### The biaxial strain in the (110) plane at which AgGaS2 (I-42d) reaches a given density

At what biaxial strain in the (110) plane does the density of AgGaS2 (I-42d) come to 4.54 g/cm³, within 0.01 g/cm³? This is answered by calculations with HSE06, carried out in VASP. Within this data set, results can only be looked up at -1.6, -0.8, 0, +0.8 and +1.6 %.

A first run is made at 0 %. It gives 4.62 g/cm³.

Because stretching a crystal usually lowers its density, a value that is too high tells us which side to search next. The next setting is +1.6 %, with a result of 4.54 g/cm³. Since this falls within the tolerance, the search is complete.